A target volume per atom among crystals that contain ruthenium

For 13 crystals that contain ruthenium, the question is which one has a volume per atom of 13.27 Å³, give or take 0.40 Å³. The volume per atom of each candidate is calculated in turn with PBE in CP2K.

The following table lists the known mean atomic mass of each candidate.

```
candidate            mean atomic mass (u)
TaRu2 (cubic Laves)                   128
Al2NiRu (P4/mmm)                       53
TaRuW (P3m1)                          155
BaRu2PbO6 (Imm2)                       64
Zr4Pt3RuSi4 (Pm)                       97
Hf2AlRu3 (P-3m1)                      115
InRu (CsCl type)                      108
RuP4 (P2_1/c)                          45
Hf3Ru2 (P6_3/m)                       148
RuO2 (rutile)                          44
LaPdRuSn2 (I-4m2)                     117
Ru3Te5Se (Cm)                         113
YRu2ReSi2 (Cmmm)                       89
```

Within crystals that contain ruthenium, earlier results point to a larger volume per atom for those with a higher mean atomic mass, in most cases. This serves as a guide in the search.

The search begins with Zr4Pt3RuSi4, which gives 16.43 Å³. Too high. The search turns to BaRu2PbO6, whose mean atomic mass of 64 u is lower, and finds 13.20 Å³. That makes it the crystal sought, and the search stops after two runs.